Selecting from films that contain niobium by density of states near the Fermi level

Here the question is which of 16 films that contain niobium reaches a density of states near the Fermi level of 1.08 states/eV per atom, within 0.03 states/eV per atom. The candidates are calculated with PBEsol in VASP 6.6.1, one at a time.

Each candidate's mean nearest-neighbour distance has been calculated before, and the values are summarised below.

```
candidate         crystal structure                     film  mean nearest-neighbour distance (Å)
Zr2NbN3(10-10)                    –   8 Å, Nb at the surface                               2.1901
Ta2Nb7(111)                       –   8 Å, Ta at the surface                               2.6767
Hf2TiNbSi4(100)                   –   7 Å, Nb at the surface                               2.4829
TaNbC(11-20)                   P3m1                    6.2 Å                               2.1031
Ta3Nb2C5(010)                  Immm                    8.9 Å                               2.1263
NbVSi4(0001)                      –   8 Å, Nb at the surface                               2.4978
NbS2(100)                    rutile                   15.0 Å                               2.3741
ZrNb(001)                    P2_1/m                    5.7 Å                               2.7300
NbWSi4(100)                    C2/m                   16.0 Å                               2.5828
NbCoNiSi2(100)                I-4m2                    7.1 Å                               2.2847
TaNbSi4(0001)                     –   9 Å, Ta at the surface                               2.5767
Nb3GaSi3As2(100)                  –  10 Å, Ga at the surface                               2.5699
NbW4(110)                    I4/mmm                    6.7 Å                               2.6760
TiNbMo2(010)                   Imm2                    8.8 Å                               2.6185
Ta5Nb(100)                     P2/m                    5.7 Å                               2.6627
NbAl(010)                      Cmmm                   12.9 Å                               2.7696
```

For films that contain niobium, a larger mean nearest-neighbour distance has mostly gone together with a higher density of states near the Fermi level in earlier results. We use this to decide which candidate to try. Our first choice is NbVSi4(0001), and its density of states near the Fermi level turns out to be 0.76 states/eV per atom. As the value falls short of the target, a crystal with a larger mean nearest-neighbour distance is chosen next. This is Ta2Nb7(111), at 2.6767 Å, and the result is 1.25 states/eV per atom. A straight line through the last two results puts the target at a mean nearest-neighbour distance of about 2.6146 Å. Of the remaining candidates, TiNbMo2(010) comes nearest, with 2.6185 Å, and gives 1.09 states/eV per atom. With this result the search ends: this crystal is the one that was looked for.